### Screening of crystals that contain indium by elastic constant C44

A crystal with an elastic constant C44 of 12.94 GPa, to within 1.00 GPa, is to be found among 11 crystals that contain indium. Each candidate is calculated in turn with rev-vdW-DF2 in VASP.

The following table lists the candidates together with their volume per atom, taken from earlier calculations.

| candidate | structure | volume per atom (Å³) |
|---|---|---|
| YIn | CsCl type | 26.001 |
| InN | wurtzite | 15.833 |
| InPO3 | R3m | 11.922 |
| Mg2In2Te2S3 | P-3m1 | 26.263 |
| AlInTe2 | P-6m2 | 33.764 |
| GaInTe2 | P-6m2 | 33.485 |
| GaInSe2 | R3m | 27.229 |
| InSiTe3 | P-31m | 31.178 |
| In2TeSe | P6_3mc | 33.176 |
| InGeTe3 | P-31m | 31.915 |
| In2TeSe | R3m | 32.992 |

The choice was guided by earlier results for crystals that contain indium, in which the elastic constant C44 is mostly lower where the volume per atom is larger. The first candidate is InSiTe3, and its elastic constant C44 comes out as 9.04 GPa. With the result too low, GaInSe2 is taken next, as its volume per atom of 27.229 Å³ is smaller. It gives 10.02 GPa. A straight line through the last two results puts the target at a volume per atom of about 15.463 Å³. Of the remaining candidates, InN comes closest (15.833 Å³), and it gives 45.27 GPa. A straight line through the last two results puts the target at a volume per atom of about 26.285 Å³. Of the remaining candidates, Mg2In2Te2S3 comes closest with 26.263 Å³, and it gives 12.56 GPa. The target of 12.94 GPa is matched within the tolerance by this crystal, and the search was closed after four runs.